A screen of films with (11-20) faces for a chosen ionisation energy

Which of 11 films with (11-20) faces has an ionisation energy of 6.64 eV, within 0.06 eV? The ionisation energy is calculated for one candidate at a time with HSE06@PBE in GPAW. The geometries were taken from a preceding relaxation with PBE.

The table below lists the band gap of the candidates, as obtained in earlier calculations.

```
candidate         crystal structure    film  band gap (eV)
BeCdHgTe3(11-20)               P3m1   8.9 Å          1.870
K3BrCl2(11-20)                P-6m2   6.7 Å          5.065
BaCO3(11-20)                    R3m   8.1 Å          5.446
ZnS(11-20)                   P6_3mc   7.7 Å          3.691
Cd3Te2Se(11-20)                P3m1   6.9 Å          2.075
SnPbSeS(11-20)                  R3m  10.7 Å          0.961
HgAs2O6(11-20)                P-31m   7.4 Å          3.578
MgCd2SeS2(11-20)               P3m1   6.3 Å          2.905
AlGa2As2P(11-20)               P3m1   6.0 Å          1.030
Cd5SeS4(11-20)                  R3m   6.3 Å          2.505
ZnCdSeS(11-20)                  R3m   4.1 Å          3.184
```

In films with (11-20) faces, as earlier results show, those with a larger band gap mostly also have a higher ionisation energy. The search is directed accordingly.

A first calculation for Cd3Te2Se(11-20) yields 5.88 eV. The value falls short of the target, so we turn to a larger band gap and calculate ZnCdSeS(11-20) (3.184 eV), which yields 6.68 eV. No further crystals need to be examined, since this one meets the target within the tolerance.